### Finding the share of B replaced by Sn at which BP (wurtzite) reaches a target maximum gap near the Fermi level

We determine at what share of B replaced by Sn the maximum gap near the Fermi level of BP (wurtzite) comes to 0.76 eV within a tolerance of 0.01 eV. The calculations are carried out with PBEsol in the unnamed plane-wave code. Only the settings 0, 2.78, 4.17 and 6.25 % are admissible in the runs, which means that the search proceeds over these values alone.

At 0 %, the starting point of the search, the result is 0.83 eV.

The extreme setting used in the first run produced a value that was too high, which leaves only one side of the range open. The run with 2.78 % follows and gives 0.76 eV.

With this value inside the tolerance, the search is complete after two runs.